This entry documents a search for the thickness of a film with (110) faces at which PbSe (rock salt) attains a minimum direct gap of 1.1 eV (tolerance 0.1 eV), using PBEsol in VASP. The search is restricted to the computed settings, namely 4.4, 8.7, 13.1 and 17.5 Å.

A first calculation at 17.5 Å gives 0.6 eV. A value that is too low at the outermost setting leaves only one direction open. This was the outcome of the first run, and the search continued with 8.7 Å, which gave 1.1 eV. This value lies within the tolerance of the target, and the search stops after two runs.